Finding a crystal with a chosen ionisation energy among films with (11-20) faces that contain selenium

Which of 11 films with (11-20) faces that contain selenium has an ionisation energy of 5.460 eV, within 0.040 eV? We calculate the ionisation energy one candidate at a time with LDA in Quantum ESPRESSO 7.5. The band gap of each candidate is known from earlier calculations and is listed in the following table.

```
candidate        crystal structure    film  band gap (eV)
MgSnSeS(11-20)                 R3m   3.9 Å            2.2
Cd3Te2Se(11-20)               P3m1   6.7 Å            1.4
MgHgSe2(11-20)                P3m1   6.4 Å            1.6
Mg4Se3S(11-20)                 R3m   8.2 Å            2.8
Zn5Se2S3(11-20)                R3m   3.8 Å            2.7
Cd2TeSe(11-20)                P3m1   4.4 Å            2.1
NaAlSeS(11-20)                 R3m  16.2 Å            1.8
MgZnSe2(11-20)                 R3m   4.0 Å            2.7
YAgSe2(11-20)                 P3m1   6.2 Å            1.2
Hg2TeSe(11-20)                P3m1   8.8 Å            0.7
Zn2CdSe3(11-20)               P3m1   8.1 Å            1.6
```

Among films with (11-20) faces that contain selenium, a larger band gap has mostly gone with a higher ionisation energy in earlier results, which helped direct the search. The first candidate is Cd2TeSe(11-20), whose ionisation energy comes out as 5.842 eV. To bring the result down, we choose a crystal with a smaller band gap, MgHgSe2(11-20) at 1.6 eV, which gives 5.926 eV. The result for MgHgSe2(11-20) runs against the rule of thumb and away from the target, indicating that the band gap does not fully determine it. The search proceeds. With the result too high, the search moves to Hg2TeSe(11-20), whose band gap of 0.7 eV is smaller, and obtains 5.354 eV. Since the result lies below the target, we turn to a crystal with a larger band gap, namely YAgSe2(11-20) (1.2 eV), which yields 5.176 eV. Against the rule of thumb, the step to YAgSe2(11-20) moved the result away from the target. The band gap is therefore not all that matters, and we carry on. To raise the result, we choose a crystal with a larger band gap, Cd3Te2Se(11-20) at 1.4 eV, which gives 5.479 eV. After five runs, Cd3Te2Se(11-20) gives 5.479 eV, which meets the target of 5.460 eV.